For Rb2VAsP (Immm), the question was which pressure would bring the density to 3.988 g/cm³, within 0.030 g/cm³. Runs with PBEsol in VASP 6.6.1 were made to settle it. Only 0, 1.5, 3 and 4.5 GPa were open to calculation, so the answer had to be chosen from among these values.

We began at 4.5 GPa and obtained 4.523 g/cm³. The result so far was too high. Since pressure raises the density, the next run used 3 GPa, which gave 4.380 g/cm³. A straight line through the last two runs reached the target at about -1.1 GPa. The nearest available setting was 0 GPa, which gave 3.992 g/cm³. With the result inside the tolerance around the target of 3.988 g/cm³, the search finished after three runs.